This section searches 12 crystals of two elements for a Young's modulus of 48.85 GPa ± 10.00 GPa. Calculations use MACE-MPA-0 in MACE, one candidate at a time.

For each candidate, the volume per atom from earlier calculations is listed below.

| candidate | volume per atom (Å³) |
|---|---|
| ScNi3 (Cu3Au type) | 12.788 |
| GaNi3 (Cu3Au type) | 11.478 |
| NdSe (rock salt) | 26.707 |
| Co3Au (Cu3Au type) | 12.682 |
| Co3Pd (Pmmm) | 12.237 |
| MgGa3 (Cu3Au type) | 18.692 |
| Ti2Mo5 (C2/m) | 15.867 |
| CuRh (Pmma) | 13.208 |
| IrRu7 (P-6m2) | 13.926 |
| SiC (P-6m2) | 10.935 |
| Zr3N (R-3c) | 18.219 |
| Ni3Ru4 (I4/mmm) | 12.826 |

In earlier results for crystals of two elements, volume per atom and Young's modulus mostly move in opposite directions: a larger volume per atom means a lower Young's modulus. This informs which candidate is tried. Candidate 1: MgGa3, result 29.93 GPa. The result falls short of the target. The next choice, Ti2Mo5, has a smaller volume per atom of 15.867 Å³ and gives 214.88 GPa. Linear estimate from the last two results: volume per atom ≈ 18.403 Å³. Nearest remaining candidate: Zr3N (18.219 Å³), result 146.68 GPa. The search ended without a match. Based on the results so far and the rule that guided the search, the wanted crystal should have a volume per atom between 18.219 Å³ and 18.692 Å³. None of the untried candidates lies in that range. The closest result was that of MgGa3, at 29.93 GPa.